# Finding a crystal with a given effective hole mass among crystals of three elements

This search asks which of 8 crystals of three elements reaches an effective hole mass of 0.57 mₑ, within 0.03 mₑ. We use PBEsol+D3 in PySCF 2.15.1 and calculate one candidate at a time. Before these calculations, the structures had been relaxed with another method, PBEsol. The table below lists the band gap for each candidate, taken from earlier calculations.

\begin{tabular}{lr}
\hline
candidate & band gap (eV) \\
\hline
ZnCd3Se4 (P-43m) & 0.58 \\
B12SbP (R3m) & 2.57 \\
ZnCd3S4 (P-43m) & 1.15 \\
Al3As2P (Cmc2\_1) & 1.73 \\
Cs3KI4 (Pm-3m) & 3.68 \\
CsK3I4 (Pm-3m) & 3.58 \\
ZnCd3Te4 (P-43m) & 0.79 \\
Al6AsP5 (P3m1) & 1.15 \\
\hline
\end{tabular}

Among crystals of three elements, earlier results show that the effective hole mass is mostly larger when the band gap is larger. This guided which candidate we tried.

The calculation for Cs3KI4, the first candidate, gives 1.02 mₑ.

This is too high, so we next take a crystal with a smaller band gap: Al3As2P, whose band gap is 1.73 eV. It gives 0.34 mₑ.

The last two results define a straight line, which meets the target at a band gap of about 2.39 eV. Of the remaining candidates, B12SbP with 2.57 eV is nearest to this, and it gives 0.66 mₑ.

After three runs, the search ends without a match. The results so far and the rule that guided the search indicate that the crystal we want should have a band gap between 1.73 eV and 2.57 eV. None of the candidates left untried falls in that range, however. The closest result came from B12SbP, at 0.66 mₑ.